I looked for a crystal among 10 crystals of space group P6_3/mmc with an elastic constant C11 of 198 GPa, give or take 10 GPa. Each candidate was calculated in turn with PET-MAD-S 1.6 in UPET. From earlier calculations I have the mean nearest-neighbour distance for every candidate:

```
candidate  mean nearest-neighbour distance (Å)
HfTiSi                                   2.683
K2HgAs                                   3.247
Li9Ge4                                   2.580
Ti4SiC3                                  2.188
NaAgAs                                   2.803
Hf4SiC3                                  2.335
Zr4SiC3                                  2.374
Ta2CS                                    2.304
Ta3Al3C5                                 2.078
Zr2RuB                                   2.501
```

In earlier results for crystals of space group P6_3/mmc, the elastic constant C11 is mostly lower when the mean nearest-neighbour distance is larger. This trend guides the choice. First candidate: Ta2CS, with 304 GPa. That is too high, so next is a crystal with a larger mean nearest-neighbour distance: Zr2RuB, with 2.501 Å. It gives 197 GPa. That matches the target of 198 GPa within the tolerance, so this crystal is the one, found after two runs.